GeO2 (Pa-3): adjusting pressure to reach a prescribed lattice parameter a

The question addressed is which pressure brings the lattice parameter a of GeO2 (Pa-3) to 4.69 Å, within 0.01 Å. Answers are obtained from rigid-ion Morse calculations carried out in LAMMPS. Calculations are available only at the following settings: 0, 3, 6 and 12 GPa.

A first calculation is made at 0 GPa and returns 4.75 Å.

The result up to this point is too high. Given that pressure usually shortens the lattice parameters, the setting 6 GPa is examined next. It gives 4.72 Å.

The last two results, joined by a straight line, point to about 12.0 GPa. Calculation at the nearest available setting, 12 GPa, returns 4.69 Å.

The result lies within the tolerance, so the search is concluded.